# Finding the biaxial strain in the (001) plane that gives ZrTiSn2S8 (C2/m) a target mean nearest-neighbour distance

For ZrTiSn2S8 (C2/m), the mean nearest-neighbour distance should come to 2.500 Å, within 0.001 Å. Calculations with r2SCAN in GPAW determine the biaxial strain in the (001) plane needed. Calculations are available only at the following settings: -3.6, -2.4, -1.2 and 0 %.

The first run, at −1.2 %, gives 2.492 Å.

So far the result is too low. It is known that stretching a crystal usually moves its atoms apart. The search therefore continues with 0 % and obtains 2.500 Å.

With this value inside the tolerance, no further runs are needed.